This section describes a search over 11 crystals of space group P-3m1. The target is a mean nearest-neighbour distance of 2.825 Å, with a tolerance of 0.030 Å, and each mean nearest-neighbour distance is computed with PBEsol in GPAW, one candidate at a time. The table below lists the mean atomic mass of each candidate, which is already known.

| candidate | mean atomic mass (u) |
|---|---|
| HfW3Mo2N6 | 84 |
| NbMo2N3 | 54 |
| Ba2NbSbS6 | 68 |
| HfWN2 | 98 |
| Ti3BeGa2 | 49 |
| GaAg3 | 98 |
| Ti2VC3 | 30 |
| Rb4TiPtBr12 | 86 |
| HfMoC2 | 75 |
| Na2CuBr3 | 58 |
| BaCa2Bi2 | 127 |

For crystals of space group P-3m1, earlier calculations show that the mean nearest-neighbour distance is mostly larger where the mean atomic mass is higher. We made use of this trend when choosing candidates.

1. The search begins with Ti3BeGa2. Its mean nearest-neighbour distance is 2.621 Å.
2. Too low, so we move to a higher mean atomic mass. The candidate Ba2NbSbS6 has 68 u and gives 2.648 Å.
3. The result is below the target. We therefore pick HfW3Mo2N6, whose mean atomic mass is higher at 84 u, and obtain 2.174 Å.
4. Against expectation, HfW3Mo2N6 took us further from the target. The mean atomic mass is clearly not the only factor, so we keep searching. Since the value is too low, the next choice is BaCa2Bi2, with a higher mean atomic mass of 127 u. Its result is 3.268 Å.
5. Too high, so we move to a lower mean atomic mass. The candidate GaAg3 has 98 u and gives 2.797 Å.

This is within the tolerance of the target value, so this crystal is the one we wanted and no further candidates need to be checked.